### Search for a target density of states near the Fermi level among crystals that contain ruthenium

Calculations with LDA in SIESTA 5.4.2 are used to identify, among 12 crystals that contain ruthenium, a crystal with a density of states near the Fermi level of 1.15 states/eV per atom, within 0.04 states/eV per atom. Candidates are taken one at a time. These calculations used structures relaxed in advance with PBE.

Known values of the mean atomic mass for all candidates are given in the table.

```
candidate   structure  mean atomic mass (u)
FeRu             Cmmm                  78.5
RuMo2        fluorite                  97.7
NbRuPb2O6      P4/mmm                  70.4
Sr2TiRuO6        I4/m                  42.0
Pt2Ru3          P-3m1                 138.7
Sr2RuSnO6        I4/m                  49.1
PdPtRu2Si2      P-6m2                  93.3
MnCo2RuGe2      P-3m1                  69.9
Al2CuRu3        P-3m1                  70.1
Al4CuRu          I422                  45.4
Al5CoNi3Ru       Amm2                  47.1
Co2PdRuGe2      P-6m2                  78.4
```

Previous results for crystals that contain ruthenium show mean atomic mass and density of states near the Fermi level rising together in most cases, those with a higher mean atomic mass having a higher density of states near the Fermi level. This was used to direct the search.

The first candidate is Al5CoNi3Ru, with a calculated density of states near the Fermi level of 0.57 states/eV per atom. The value falls short of the target. The next candidate therefore has a higher mean atomic mass: PdPtRu2Si2, at 93.3 u, which gives 0.70 states/eV per atom. Since the result is too low, Pt2Ru3 is chosen next for its higher mean atomic mass of 138.7 u. Its calculated value is 1.40 states/eV per atom. This result is too high, so a crystal with a lower mean atomic mass is taken next: RuMo2, with 97.7 u. It gives 1.14 states/eV per atom. This crystal is therefore the one sought.